### Adjusting share of Al replaced by In to reach a target bulk modulus for AlCuO2 (R-3m)

Search over share of Al replaced by In for AlCuO2 (R-3m): the bulk modulus should come to 180.7 GPa within 2.0 GPa. Calculations: PET-OMAD-S, UPET. Only the settings 0, 33.3, 66.7 and 100 % are open for runs.

At 66.7 % the calculation gives 146.8 GPa. Too low. One run does not show which way to go, so a second run is made at 100 %: 132.2 GPa. The step went the wrong way, so the next run is at 33.3 %. Result: 161.0 GPa. Continuing in the same direction to 0 % gives 179.8 GPa. This is within the tolerance, so the search ends.